Search over 9 crystals with the fcc structure for a shear modulus of 45.3 GPa, within 8.0 GPa. One r2SCAN calculation per candidate, run in the unnamed code. From earlier calculations, the mean nearest-neighbour distance of each candidate is known:

```
candidate,mean nearest-neighbour distance (Å)
Sc,3.2872
Ir,2.7191
Ca,3.9363
Rh,2.6867
Hf,3.1643
Re,2.7533
Y,3.6044
Li,3.0977
Cu,2.5283
```

For crystals with the fcc structure, earlier results link mean nearest-neighbour distance and shear modulus: where the mean nearest-neighbour distance is larger, the shear modulus is mostly lower. This sets the order of the search.

Starting with Sc: 17.9 GPa. Below target. Next is Hf, with a smaller mean nearest-neighbour distance of 3.1643 Å: 50.2 GPa. This crystal is the one that was looked for, and the search ends.